## Search over biaxial strain in the (001) plane for a target maximum atomic spin moment in MnB (Cmcm)

Below, the biaxial strain in the (001) plane is varied for MnB (Cmcm) until its maximum atomic spin moment lies within 0.010 μB of 2.344 μB. The calculations were done in VASP 6.6.1 with r2SCAN. Calculations are available only at the following settings: 0, +1, +2 and +3 %.

The first run, at 0 %, gives 2.288 μB. The first run was made at an extreme setting, and the result was below the target. Only one side of the range is left to try. With +2 % the value is 2.426 μB. A straight line through the two latest points meets the target at roughly +0.8 %, so the next run is at the nearest available setting, +1 %. It yields 2.351 μB. With this result the target of 2.344 μB is met, and the search ends.